At which share of Se replaced by Te does the lattice parameter c of LiAlSe2 (I-42d) come to 10.93 Å? The tolerance is 0.05 Å. Runs are done with PBEsol in the unnamed code. Calculations can be done for 0, 25, 75 and 100 % and for no other settings.

Run 1, at 0 %: 10.70 Å.

Run one was at an extreme setting. The value was below the target. Only one direction is left to search. 25 % was tried next. Result: 10.93 Å. This is close enough. The search is complete after two runs.